To establish the biaxial strain in the (001) plane at which the density of LaMn2Si2 (I4/mmm) equaled 5.969 g/cm³ to within 0.020 g/cm³, a series of PBEsol calculations was run in GPAW 26.7.0. Only the settings -3, -1.5, 0, +1.5 and +3 % were available for the calculations.

We started at 0 % and obtained 6.128 g/cm³.

It is known that stretching a crystal usually lowers its density. As the current value was too high, +3 % was tried next and yielded 5.961 g/cm³.

This value fell within the tolerance, so the search was concluded after two runs.